Which of these 13 crystals that contain lead has an elastic constant C11 of 97.73 GPa, to within 10.00 GPa? We find out by calculating candidates one after another with r2SCAN in VASP. Here is the volume per atom of each candidate, taken from earlier calculations:

| candidate | volume per atom (Å³) |
|---|---|
| CsPbCl3 (cubic perovskite) | 36.07 |
| CsPbBr3 (cubic perovskite) | 41.44 |
| BaAlPb (P-6m2) | 33.80 |
| PbO (P4_2/mmc) | 19.72 |
| PbGeO3 (cubic perovskite) | 11.27 |
| YPb3 (Cu3Au type) | 28.72 |
| AuPb (NiAs type) | 25.55 |
| RbPbBr3 (cubic perovskite) | 41.42 |
| BeAg2PbS4 (I-42m) | 21.83 |
| BaNb2PbO6 (Fm-3m) | 13.57 |
| MgSnPbS3 (P3m1) | 22.98 |
| PbO (rock salt) | 17.77 |
| Pt3Pb (Cu3Au type) | 17.20 |

Among crystals that contain lead, those with a larger volume per atom mostly have a lower elastic constant C11, judging by earlier results. That shapes which candidate we try.

1. Starting with PbO (rock salt), we get an elastic constant C11 of 177.08 GPa.
2. The result is above target, so a larger volume per atom is called for. AuPb has 25.55 Å³ and comes out at 80.16 GPa.
3. A straight line through the last two results puts the target at a volume per atom of about 24.14 Å³. Of the crystals left, MgSnPbS3 comes nearest, at 22.98 Å³, and it gives 99.94 GPa.

This crystal fits the requirement, which wraps up the search after three runs.